We look for a crystal with a Fermi velocity of 12.69 ×10⁵ m/s, within 0.40 ×10⁵ m/s, among 12 crystals of space group I4/mmm, calculating one candidate after another with PBEsol in GPAW 26.7.0. The volume per atom of every candidate is known from earlier calculations and is listed here.

```
candidate,volume per atom (Å³)
Ti2Cu,14.9
Hf2Au,19.9
NiMo2,13.9
RbN2,20.7
MoGe2,14.8
Rh2IrSn,15.1
In3Au,22.3
AlCd2,20.2
Al2Mo,15.1
In2Ag,21.5
NiAgRh2,13.7
TiSi2,14.0
```

Earlier results for crystals of space group I4/mmm show that those with a larger volume per atom mostly have a higher Fermi velocity as well, which helps to guide the choice.

The first candidate is Al2Mo, with a Fermi velocity of 3.03 ×10⁵ m/s. The result falls short, pointing to a crystal with a larger volume per atom. We take In3Au, at 22.3 Å³, and obtain 12.59 ×10⁵ m/s. At 12.59 ×10⁵ m/s, In3Au is close enough to 12.69 ×10⁵ m/s, so the search ends after two runs.